Adjusting the share of Ge replaced by Si to set the lattice parameter c of Li2La2Ge3 (Cmcm)

To determine at which share of Ge replaced by Si the lattice parameter c of Li2La2Ge3 (Cmcm) comes to 6.9146 Å (within 0.0060 Å), we performed a series of PBEsol calculations with VASP 6.6.1. Runs can be carried out only at 0, 16.7, 66.7, 83.3 and 100 %, with no intermediate settings.

The first run, at 0 %, gives 6.9387 Å.

With the first run placed at one end of the range of settings and its result too high, all remaining candidates lie on a single side. Among them, 16.7 % comes next, and it gives 6.9140 Å.

With this result inside the tolerance, the search stops, having taken two runs in total.

An exact value of 6.9146 Å would correspond, by interpolation, to about 16.3 %.